The shear modulus of crystals that contain cadmium and the choice of a crystal

Among 9 crystals that contain cadmium, one with a shear modulus of 54.84 GPa, within 2.00 GPa, is sought. Candidates are calculated one at a time with SevenNet-0 in SevenNet.

Earlier calculations give the volume per atom of each candidate, as listed in the table below.

| candidate | volume per atom (Å³) |
|---|---|
| ZnAl4CdO8 (F-43m) | 10.33 |
| CdSiAs2 (I-42d) | 25.03 |
| Cd4TeSeS2 (Amm2) | 29.53 |
| ZnCd4O5 (R-3m) | 12.94 |
| ZnCdSiO4 (Imma) | 11.41 |
| Zn2CdCo6Si3 (Cmmm) | 12.04 |
| Cd6TeSeS4 (P3m1) | 28.37 |
| Ba3Mg2CdB3O9F3 (R3) | 14.52 |
| Ba4CdO5 (I4/mmm) | 20.59 |

Earlier results for crystals that contain cadmium show that those with a larger volume per atom mostly have a lower shear modulus. The choice of candidate follows this rule. Starting with Cd6TeSeS4, the result is 13.35 GPa. The result is too low, which points to a smaller volume per atom. The next candidate is therefore ZnCd4O5, with a volume per atom of 12.94 Å³, and it gives 37.30 GPa. This result is too low, so a crystal with a smaller volume per atom is taken next: ZnCdSiO4, with a volume per atom of 11.41 Å³. It gives 58.93 GPa. Drawn through the last two results, a straight line meets the target at a volume per atom of about 11.70 Å³. Nearest among those left is Zn2CdCo6Si3, at 12.04 Å³. It yields 54.50 GPa. This crystal matches the target, and the search ends here.